We have 13 crystals of space group I4/mmm and want the one whose maximum zone-centre phonon frequency without LO shift is 764.4 cm⁻¹, give or take 20.0 cm⁻¹. Using PBEsol in Quantum ESPRESSO, we compute the maximum zone-centre phonon frequency without LO shift candidate by candidate.

Earlier calculations give us the mean nearest-neighbour distance of every candidate, listed below.

```
candidate,mean nearest-neighbour distance (Å)
K2MgH4,2.211
K2MgF4,2.167
CaMo2As2,2.696
W2Mo,2.722
TaW5Mo2,2.738
HfTi2CN2,2.109
Ti2N2O,1.879
Al3Mo,2.670
Al3Cu,2.751
ZrNi2Si2,2.373
HfTi2C3,2.136
YRu2Ge2,2.574
Zr2N2O,2.033
```

Earlier results for crystals of space group I4/mmm show that those with a larger mean nearest-neighbour distance mostly have a lower maximum zone-centre phonon frequency without LO shift. We use this to guide the choice. The first candidate is K2MgF4, and its maximum zone-centre phonon frequency without LO shift comes out as 485.0 cm⁻¹. The value is too low. Going to a smaller mean nearest-neighbour distance, the next candidate is Ti2N2O at 1.879 Å, giving 771.9 cm⁻¹. This is the crystal we were looking for, found after two runs.